Aim: find among 13 crystals of space group Imm2 one whose band gap is 1.54 eV, within 0.10 eV. Candidates are run one by one with HSE06 in VASP 6.6.1. The geometries used here come from an earlier relaxation with r2SCAN. The mean atomic mass is available for all the candidates, as follows.

```
candidate,mean atomic mass (u)
Al4AgAu3O8,58
Si5Sn,43
Ag3Sn,111
BaSrRu2O6,52
GaIn2Sb2As,103
Ba3SrNi4O8,54
LuYAl2O6,41
YSc2In2N5,48
SiGe,50
ZnAl2In2CdO8,42
Al2Ga3As5,64
ZnCdHgTe3,127
HfTiS2,73
```

For crystals of space group Imm2, earlier data show a smaller band gap mostly accompanying a higher mean atomic mass. That trend informs which candidate comes next.

A first run on SiGe returns a band gap of 1.06 eV.

Since that is too low, ZnAl2In2CdO8 is run next for its lower mean atomic mass (42 u). It gives 3.37 eV.

By a linear estimate the target sits at a mean atomic mass of about 48 u, so the next candidate is YSc2In2N5, with 48 u, the nearest of those left. Result: 2.31 eV.

No match found over three runs. The search rule, taken with the results to date, points to a mean atomic mass between 48 u and 50 u for the crystal we are after. None of the candidates not yet tried lies in that interval. The closest was SiGe, at 1.06 eV.